# Share of Ti replaced by Sn as a route to a target maximum zone-centre vibration frequency in TiO2 (I4_1/amd)

The question is at which share of Ti replaced by Sn the maximum zone-centre vibration frequency of TiO2 (I4_1/amd) reaches 773.8 cm⁻¹, within 7.0 cm⁻¹. Calculations with r2SCAN in the unnamed code answer it. Calculations are available only at 0, 25, 50, 75 and 100 %, so the answer must be chosen from these settings.

Starting at 100 % gives 756.0 cm⁻¹.

The opening run, at the outermost setting, returned a value that is too low. The remaining candidates all lie on one side of it, so 75 % follows, with a result of 789.4 cm⁻¹. With 773.8 cm⁻¹ lying between the results for the adjacent settings 75 % and 100 %, and neither result within the tolerance, no setting qualifies. The result for 75 %, 789.4 cm⁻¹, is the closest. Linear interpolation suggests about 87 % as the setting that would reach the target.